### Choosing pressure to set the band gap of K3Bi (P6_3/mmc)

I search for the pressure that brings the band gap of K3Bi (P6_3/mmc) to 0.732 eV ± 0.010 eV, calculating with r2SCAN in VASP 6.6.1. The settings I can compute are limited to 0, 1, 2 and 4 GPa.

I start at 0 GPa and obtain 0.446 eV. My first run used the setting at one end of the range, and its result came out too low. That leaves only settings on one side, so I ran 2 GPa next, which gives 0.621 eV. A linear estimate from the two latest runs gives about 3.3 GPa. The closest setting I can use is 4 GPa. It gives 0.734 eV. This result lies within the tolerance of the target, and I stop after three runs.